Which of 12 crystals that contain arsenic has a maximum zone-centre phonon frequency without LO shift of 234.0 cm⁻¹, within 6.0 cm⁻¹? The maximum zone-centre phonon frequency without LO shift is calculated with PBE+D3 in CP2K for one candidate at a time. For each candidate, the mean nearest-neighbour distance is known from earlier calculations and is given below.

| candidate | structure | mean nearest-neighbour distance (Å) |
|---|---|---|
| GaIn3Sb2As2 | P-4m2 | 2.6828 |
| InAs | wurtzite | 2.6633 |
| Al2SbAs | P-4m2 | 2.5485 |
| Al2SbAs | P3m1 | 2.5348 |
| Ca4BiAs | I4mm | 3.0904 |
| In2AsP | P3m1 | 2.5989 |
| Hg3As2 | Pn-3m | 2.8181 |
| AlIn3As3P | P3m1 | 2.5496 |
| As2Se3 | R-3m | 2.6761 |
| Ga2SbAs | R3m | 2.5333 |
| In2SbAs | R3m | 2.7180 |
| AlAs | wurtzite | 2.4672 |

For crystals that contain arsenic, earlier results indicate that the mean nearest-neighbour distance and the maximum zone-centre phonon frequency without LO shift mostly move in opposite directions: a larger mean nearest-neighbour distance tends to accompany a smaller value of maximum zone-centre phonon frequency without LO shift. The choice of candidates follows this.

The calculation for AlIn3As3P, taken first, yields 409.4 cm⁻¹.

To bring the value down, the next candidate is Ca4BiAs, with a larger mean nearest-neighbour distance of 3.0904 Å. Its result is 231.6 cm⁻¹.

This crystal matches the target 234.0 cm⁻¹, so the search stops here after two runs.